For ZnCdSe2 (P3m1), the maximum zone-centre phonon frequency without LO shift depends on the biaxial strain in the (0001) plane. This search finds the biaxial strain in the (0001) plane that gives a maximum zone-centre phonon frequency without LO shift of 210.15 cm⁻¹, within 0.40 cm⁻¹. The calculations are done with PBEsol in VASP. Only the settings -3.6, -2.4, -1.2 and 0 % are available for runs.

Run one uses -1.2 %. It yields 211.85 cm⁻¹. The target is lower than this result. A second point is needed to find the direction. At -2.4 %, the value is 214.82 cm⁻¹. A linear estimate from the last two runs puts the target near -0.5 %. The closest setting that can be used is 0 %. It gives 210.37 cm⁻¹. This meets the tolerance. The workflow ends the search.